## Finding a target formation energy among crystals of space group C2

Among 10 crystals of space group C2, which one has a formation energy of -1.9472 eV/atom (within 0.0800 eV/atom)? We compute candidates singly with PBE in VASP. For each candidate, the table gives the volume per atom known from earlier calculations.

```
candidate      volume per atom (Å³)
Au2AsPO8                     15.928
TiWBi2O8                     13.296
Al3As2PO12                   14.309
Ga2In2SbAs2P                 27.209
TaNbAg2O6                    16.714
AlIn7As2P6                   26.367
LiTaNbAgO6                   13.467
GeSnO4                       20.547
Cu4SiCO6                     14.761
MgSc4HfIn2O12                14.531
```

Earlier results on crystals of space group C2 guide the search. In that group, crystals whose volume per atom is larger mostly have a higher formation energy. First we compute Cu4SiCO6 and find a formation energy of -1.0613 eV/atom. That is too high, so we take a crystal with a smaller volume per atom: TiWBi2O8, with 13.296 Å³. It gives -2.0247 eV/atom. This meets the target -1.9472 eV/atom, so this crystal is the one we look for. The search ends after two runs.